Here we search 11 crystals that contain gallium for a density of states near the Fermi level of 0.364 states/eV per atom within 0.020 states/eV per atom. We run PBE calculations in CP2K, one candidate after the other.

The table below lists the mean nearest-neighbour distance of each candidate, taken from earlier calculations.

<table>
<tr><th>candidate</th><th>structure</th><th>mean nearest-neighbour distance (Å)</th></tr>
<tr><td>Ga2BC2</td><td>I4/mmm</td><td>1.7004</td></tr>
<tr><td>GaPd3</td><td>Cu3Au type</td><td>2.7807</td></tr>
<tr><td>TaGa3</td><td>I4/mmm</td><td>2.7120</td></tr>
<tr><td>GaInAu4</td><td>C2</td><td>2.6885</td></tr>
<tr><td>Sc2GaBi3</td><td>P-6m2</td><td>3.0050</td></tr>
<tr><td>Ga3AsPN</td><td>P3m1</td><td>2.2179</td></tr>
<tr><td>GaAlAs2</td><td>P4/mmm</td><td>2.6782</td></tr>
<tr><td>GaB2Sb2As</td><td>P3m1</td><td>2.2778</td></tr>
<tr><td>Li2GaPd</td><td>F-43m</td><td>2.6502</td></tr>
<tr><td>TiGa</td><td>P4/mmm</td><td>2.8169</td></tr>
<tr><td>AlGa</td><td>R-3m</td><td>2.8551</td></tr>
</table>

We can use what is known about crystals that contain gallium. In earlier results, those with a larger mean nearest-neighbour distance mostly had a higher density of states near the Fermi level, and we choose the next candidate accordingly.

For Sc2GaBi3, our first candidate, the calculation gives 0.699 states/eV per atom. Too high. We therefore choose Li2GaPd, with a smaller mean nearest-neighbour distance of 2.6502 Å, and obtain 0.371 states/eV per atom. That is within the tolerance, so this crystal is the one we wanted.